### Finding the thickness of a film with (10-10) faces that gives CdTe (wurtzite) its wanted band gap

The task: find the thickness of a film with (10-10) faces that gives CdTe (wurtzite) a band gap of 1.18 eV, within 0.03 eV. We use PBE in Quantum ESPRESSO. The available runs use 4, 8.1, 12.1 and 16.2 Å, and nothing lies in between.

The search begins at 16.2 Å, which gives 1.05 eV.

The search starts at the end of the available range, but the value there is too low. As a result, every remaining candidate lies on one side, and 12.1 Å comes next. It yields 1.18 eV. This meets the target: at 12.1 Å, the value is 1.18 eV. In total, the search needs two runs.